Looking for the right minimum direct gap among crystals that contain caesium

The question is which of 12 crystals that contain caesium reaches a minimum direct gap of 2.155 eV, give or take 0.100 eV. Each candidate gets its own PW91 calculation in GPAW. The geometries come from an earlier relaxation with PBEsol.

What we do know up front is the mean atomic mass of every candidate:

\begin{tabular}{lrr}
\hline
candidate & structure & mean atomic mass (u) \\
\hline
CsMgCl3 & R-3m & 52.7 \\
CsCdCl3 & R-3m & 70.3 \\
Cs2S3 & Cmc2\_1 & 72.4 \\
CsNb2BiO7 & P4/mmm & 58.2 \\
CsRbSnCl6 & F-43m & 61.1 \\
CsPbIBr2 & P4/mmm & 125.4 \\
CsLuCl4 & R-3m & 74.9 \\
Cs2TeI6 & Fm-3m & 128.3 \\
Cs2LiSbI6 & Fm-3m & 115.6 \\
CsRbZrCl6 & F-43m & 58.0 \\
Cs4CuRhC4 & P-3m1 & 74.6 \\
CsZnCl3 & R-3m & 60.9 \\
\hline
\end{tabular}

So to pick the next candidate, we lean on what earlier results show for crystals that contain caesium: those with a higher mean atomic mass mostly have a smaller minimum direct gap.

First up is CsMgCl3: 5.289 eV. Too high. Next is Cs2LiSbI6, whose mean atomic mass is higher at 115.6 u, and it gives 2.173 eV. This crystal fits, and the search ends after two runs.